At which pressure does the change in volume per atom of KLiTe2 (P6_3/mmc) come to -5.671 %, within 0.300 %? We answer this with PBE runs in GPAW. The only settings we can calculate are 0.5, 1, 1.5 and 2 GPa.

At 1.5 GPa the calculation returns -7.733 %.

That is too low, and one run does not show which way to go. A second run at 0.5 GPa gives -2.996 %.

The linear estimate from the last two runs points to 1.06 GPa. We run at 1 GPa, the closest setting we have, and get -5.540 %.

The value is close enough to -5.671 %, so the search closes after three runs.